Among 11 crystals of space group Cmmm, which one has an effective electron mass of 0.36 mₑ, within 0.02 mₑ? I find out with PBE calculations in VASP 6.6.1, one crystal at a time.

For each candidate, the band gap is known from earlier work, and I collect the values in the following table.

| candidate | band gap (eV) |
|---|---|
| BaSr2Ti3O9 | 1.76 |
| RbHf2AlS4O2 | 0.58 |
| YAlIn2N4 | 0.32 |
| Mg3GeO4 | 1.76 |
| BaSr2Zr3O9 | 3.25 |
| YAl2InN4 | 0.77 |
| Zr3GeO8 | 2.26 |
| NbGaO4 | 1.59 |
| BaSr2Hf3O9 | 3.66 |
| Ge3SnO8 | 0.84 |
| ZnGeO2 | 0.64 |

For crystals of space group Cmmm, a larger band gap has mostly gone with a larger effective electron mass in earlier results, and this guides my choice.

I begin the search with Mg3GeO4 and obtain 0.57 mₑ.

Since the value is too high, I move to ZnGeO2, whose band gap is smaller at 0.64 eV. The result is 0.36 mₑ.

That fits 0.36 mₑ within the tolerance, and the search ends after two runs.